To find where the lattice parameter a of YCI (single layer) comes to 3.82 Å, within 0.01 Å, we vary the share of I replaced by Br and calculate each setting with PET-MAD-S 1.6 in UPET 0.3.1. Each candidate setting must come from this list: 0, 25, 50, 75 and 100 %.

A first calculation at 50 % yields 3.85 Å.
Too high. To find the direction, we add a run at 75 % and obtain 3.82 Å.
This result lies close enough to the target of 3.82 Å, and the search ends after two runs.